The question addressed here is at which biaxial strain in the (001) plane the band gap of Zr3Hf2O10 (I4/mmm) equals 3.29 eV to within 0.02 eV. Calculations with PBE in SIESTA 5.4.2 are used to answer it. The available runs are restricted to the settings 0, +0.75, +1.5 and +2.25 %.

Starting at +2.25 %, the calculation returns 2.94 eV. Because the initial run was made at the extreme setting and its value was too low, the search could continue in one direction only. At +0.75 % the value is 3.23 eV. The last step brought the result closer without reaching the target. A further step to 0 % gives 3.30 eV. This meets the target within the tolerance, and the search is concluded.